Search over biaxial strain in the (0001) plane for the mean nearest-neighbour distance of ZrHfTiN3 (P3m1)

Target for ZrHfTiN3 (P3m1): mean nearest-neighbour distance of 2.1868 Å, tolerance 0.0007 Å. The setting varied is biaxial strain in the (0001) plane. Calculations use PBEsol in Quantum ESPRESSO. Runs are possible only at -0.5, 0, +0.5 and +1 %.

Run 1: 0 %, result 2.1911 Å. Current result: too high. Because stretching a crystal usually moves its atoms apart, -0.5 % is the setting to try next. The run gives 2.1867 Å. The target is met within tolerance after two runs. No further runs. For exactly 2.1868 Å, interpolation gives about -0.489 %.